We searched 13 crystals of space group I4/mmm for one with a mean nearest-neighbour distance of 2.45 Å, within 0.03 Å. Each candidate was calculated in turn with optB88-vdW in VASP.

For each candidate, the table gives the known mean atomic mass.

| candidate | mean atomic mass (u) |
|---|---|
| Zr2HfN3 | 67 |
| NbGe2 | 79 |
| V7Co | 52 |
| LaMo2B2 | 70 |
| Sr2ZnN2 | 54 |
| NbRe2 | 155 |
| PdPt2 | 166 |
| HfNb2N3 | 68 |
| Cu2Ag | 78 |
| AgPt2 | 166 |
| AlNi2 | 48 |
| ZrTi2N3 | 38 |
| Ba3Sn2O7 | 63 |

For crystals of space group I4/mmm, earlier results show that the mean nearest-neighbour distance is mostly larger where the mean atomic mass is higher. The search made use of this.

We began with Ba3Sn2O7, which gives 2.25 Å.

The value is too low. The next candidate, NbGe2, has a higher mean atomic mass of 79 u and gives 2.79 Å.

The result exceeds the target. Zr2HfN3, with its lower mean atomic mass of 67 u, gives 2.26 Å.

A straight line through the last two results puts the target at a mean atomic mass of about 71 u. Of the remaining candidates, LaMo2B2 comes nearest (70 u). It gives 2.48 Å.

This crystal meets the target of 2.45 Å, and the search ends.